Which of 8 crystals that contain fluorine has a band gap of 2.588 eV, within 0.200 eV? We calculate the band gap for one candidate at a time, using PBE in the unnamed plane-wave code.

The table below lists the formation energy of each candidate. These values come from earlier calculations.

```
candidate         formation energy (eV/atom)
Tl2SnF6 (P-3m1)                       -2.249
Ag2PtF6 (P-3m1)                       -1.203
Cu2AgF4 (Cmmm)                        -1.145
CoSnPF (P4/mmm)                       -0.382
La2SbClF2 (P4mm)                      -2.678
Rb2SnF6 (P-3m1)                       -2.739
AgHF2 (R-3m)                          -1.296
InBTeF4 (F-43m)                       -1.937
```

The choice was guided by earlier results for crystals that contain fluorine. In that group, those with a higher formation energy mostly have a smaller band gap. For Cu2AgF4, the first candidate, we get 0.000 eV. This is too low. So we pick a crystal with a lower formation energy: Tl2SnF6, with -2.249 eV/atom. It gives 4.418 eV. The last two results give a linear estimate of about -1.792 eV/atom for the formation energy. Among those left, InBTeF4 is nearest, at -1.937 eV/atom. It gives 0.000 eV. After three runs, the search did not find the wanted crystal. Its formation energy should lie between -2.249 eV/atom and -1.937 eV/atom, given the search rule and the results so far. We have no untried candidate with a formation energy in that range. Of the crystals we tried, Tl2SnF6 came closest, with 4.418 eV.